Calculations with WC+SOC in GPAW, done one candidate at a time, are used to find which of 9 crystals of space group P3m1 has a band gap of 0.98 eV within 0.06 eV. All structures were first relaxed with r2SCAN. The mean atomic mass of each candidate is already known:

```
candidate,mean atomic mass (u)
InB2SbP2,53.36
Al2GaInN4,36.82
Zn2CdSeS2,64.38
Zn2BeSeS2,47.14
MgZn2SeS2,49.69
Al2GaInP4,45.30
Al2GaInSb4,90.69
AlB2SbP2,38.72
Si2Ge2SnC,55.36
```

In earlier results for crystals of space group P3m1, crystals whose mean atomic mass is higher mostly had a smaller band gap. The search follows this rule within the family.

1. The first candidate is Zn2BeSeS2, with a band gap of 1.71 eV.
2. Too high a value calls for a higher mean atomic mass. The candidate Zn2CdSeS2, with 64.38 u, is calculated next and gives 0.95 eV.

The search ends here, since this crystal meets the target of 0.98 eV.